Question: for which strain along [0001] under uniaxial stress is the band gap of CdSe (wurtzite) equal to 0.390 eV, within 0.005 eV? I settle it with calculations at the WC level in FLEUR. I took the crystal structures from earlier relaxations with PBEsol. Only the following settings can be computed: 0, +1, +2 and +3 %.

My first calculation is at 0 %, and the result is 0.498 eV. Starting from the extreme setting gave a value that is too high, so I move inward to +2 %. The result is 0.431 eV. I draw a straight line through the last two results. It meets the target near +3.2 %, so I run at +3 %, the closest setting, and get 0.393 eV. The result lies within the tolerance, and I end the search.